The aim is to find the biaxial strain in the (100) plane at which SiGe3 (P-4m2) has a volume per atom of 21.83 Å³, within 0.05 Å³. The runs were made with PBEsol in GPAW. Calculations can be run only at the settings -3, -2, -1 and 0 %, so the answer has to be taken from among these values.

The result of the first run, at -2 %, is 21.53 Å³.

It is known that stretching a crystal usually gives it more volume. As the value obtained so far is too low, the search moves to -1 %, and the result there is 21.85 Å³.

This meets the target of 21.83 Å³ within the tolerance, and no further runs are needed.

An interpolation between the runs places the exact value of 21.83 Å³ at about -1.06 %.